Among 14 crystals of space group P-6m2 that contain oxygen, we look for a density of 6.92 g/cm³, within 0.20 g/cm³. The density of each candidate is calculated in turn, with MACE-MPA-0 in MACE 0.3.16.

Here are the candidates together with their known mean atomic mass.

```
candidate  mean atomic mass (u)
Nb4P2O                    64.22
Ru2SiO                    61.56
GaInBi2O6                 69.85
Na6CO                     20.74
Al2InCuO4                 37.04
BaSrMn2O6                 43.08
BaSrPt2O6                 71.11
Ru2CO                     57.54
Y4P2O3                    51.73
ZnGa2GeO6                 37.34
Ru2GeO                    72.69
ScTaCO                    63.48
GaInAg2O4                 58.03
BaCaO2                    52.35
```

Among crystals of space group P-6m2 that contain oxygen, a higher mean atomic mass has mostly gone with a higher density in earlier results. This tells us where to look first.

The search starts at Al2InCuO4, and the density we obtain is 5.38 g/cm³.

To bring the result up, we pick a crystal with a higher mean atomic mass, namely BaSrMn2O6 at 43.08 u. The calculation gives 5.18 g/cm³.

With BaSrMn2O6, the result moved away from the target although the mean atomic mass pointed the other way. We take this into account and go on. Since we are below the target, we move to a higher mean atomic mass. The candidate is BaCaO2 (52.35 u), and it gives 4.88 g/cm³.

The result for BaCaO2 moved away from the target, against the rule of thumb. So mean atomic mass is not all that counts, and we carry on with the search. Since we are below the target, we move to a higher mean atomic mass. The candidate is Nb4P2O (64.22 u), and it gives 6.97 g/cm³.

This result agrees with 6.92 g/cm³ within the tolerance, and the search ends with this crystal after four runs.